The objective was a density of states near the Fermi level of 0.42 states/eV per atom, within 0.04 states/eV per atom, from one of 11 crystals that contain tungsten. Candidates were calculated one after another in FLEUR with PBEsol. The crystal structures had been relaxed with r2SCAN beforehand. The table below gives the known mean atomic mass for every candidate.

| candidate | structure | mean atomic mass (u) |
|---|---|---|
| AlW | Cmmm | 105 |
| ZrTiWSi6 | P2 | 55 |
| Ti3W5 | Im-3m | 133 |
| Al2WMo | C2/m | 83 |
| VW | CsCl type | 117 |
| AlCu2W | P4/mmm | 84 |
| TaCo3Ru3W | P4mm | 106 |
| TiW | CsCl type | 116 |
| W4MoAs4C | P3m1 | 114 |
| HfWSi4 | Cmmm | 79 |
| W4MoC5 | Cm | 89 |

Among crystals that contain tungsten, earlier data showed mean atomic mass and density of states near the Fermi level mostly rising together: a higher mean atomic mass usually meant a higher density of states near the Fermi level. Candidates were picked accordingly.

1. A first calculation for VW returned 0.82 states/eV per atom.
2. To bring the value down, a lower mean atomic mass was needed. AlW, at 105 u, was calculated and returned 0.45 states/eV per atom.

This crystal matched the requirement, and the search ended after two runs.